For GeSn3O8 (Pmmm), the in-plane stress is to be brought to -4.988 GPa, within 0.500 GPa, by choosing the biaxial strain in the (010) plane. Calculations with PET-OMat-S+D3(BJ) in UPET 0.3.1 at different settings settle the question. Calculations are available only at -1, -0.5, +0.5 and +1 %, so the answer has to be chosen from among these settings.

A first calculation at +1 % yields 4.514 GPa.

The result up to now is too high. It is known that more stretching needs more tensile stress, so the setting should be changed in that sense, and we therefore try +0.5 %, obtaining 2.319 GPa.

On a straight line through the last two points, the target lies at about -1.16 %. The closest setting we can use is -1 %, and there the result is -5.021 GPa.

The result agrees with -4.988 GPa to within the tolerance, and no further runs are needed.